Calculations with PBEsol in ABINIT, made for one candidate at a time, are to find which of 14 crystals that contain nitrogen has an effective electron mass of 0.22 mₑ, within 0.02 mₑ.

For each candidate the minimum direct gap is already known from earlier work of this kind and appears in the table that follows.

| candidate | structure | minimum direct gap (eV) |
|---|---|---|
| ScAlIn2N4 | Cmmm | 1.06 |
| B3P2N | Imm2 | 0.91 |
| AlN | rock salt | 5.65 |
| GaAl3N4 | C2/m | 2.74 |
| InBN2 | P-4m2 | 0.80 |
| YAl5N6 | P4/mmm | 0.46 |
| Sc3GaN4 | Pm | 1.42 |
| ScAl3N4 | P-43m | 3.63 |
| ScGaIn4N6 | C2/m | 0.48 |
| Al2Ga3N5 | R3m | 2.29 |
| GaInB2N4 | Pm | 0.72 |
| ScInN2 | C2/m | 1.21 |
| YInN2 | Pm | 1.10 |
| Al5GaN6 | P3m1 | 3.43 |

For crystals that contain nitrogen, previous results indicate that the effective electron mass is mostly larger where the minimum direct gap is larger. The search uses this to select candidates.

The calculation for the first candidate, AlN, yields 0.39 mₑ. Too high a result calls for a smaller minimum direct gap. The choice falls on Al5GaN6, whose minimum direct gap is 3.43 eV, and it gives 0.29 mₑ. A straight line through the last two results suggests a minimum direct gap near 1.88 eV. Al2Ga3N5, at 2.29 eV, is the nearest remaining candidate and yields 0.21 mₑ. It is thus the crystal that was looked for.